Among 16 crystals that contain carbon, one with a density of 12.6 g/cm³, within 0.2 g/cm³, is to be found. Candidates are calculated one at a time with rVV10 in the unnamed code.

The candidates, with their known mean atomic mass:

```
candidate              mean atomic mass (u)
H17C20N2ClO4 (P1)                       8.7
H6C8S (P2_1)                            8.9
Te3H8C16 (P2_12_12_1)                  21.6
Sb2H2C9S2Cl2 (P-1)                     28.7
CO2 (I-42d)                            14.7
GeSn5C4 (R3m)                          71.4
HSeC2 (C2/c)                           26.0
NaCNO (Cm)                             16.3
H6C14SN2OF2 (P-1)                      11.1
H2C3S2 (P2_1/c)                        14.6
TaC (P3m1)                             96.5
ZrSi2C3 (P3m1)                         30.6
H2C7S6 (P-1)                           18.6
NbSiC2 (P6_3mc)                        36.3
CS2 (Pnma)                             25.4
SiC (zinc blende)                      20.0
```

The choice was guided by earlier results for crystals that contain carbon: where the mean atomic mass is higher, the density is mostly higher as well.

A first calculation, for Te3H8C16, gives 2.7 g/cm³. Since the last value falls short of the target, a candidate with a higher mean atomic mass is chosen. GeSn5C4 (71.4 u) gives 6.2 g/cm³. The value lies below the target. A higher mean atomic mass is therefore sought, and TaC, at 96.5 u, gives 12.5 g/cm³. The target is met by TaC, at 12.5 g/cm³. The search ends after three runs.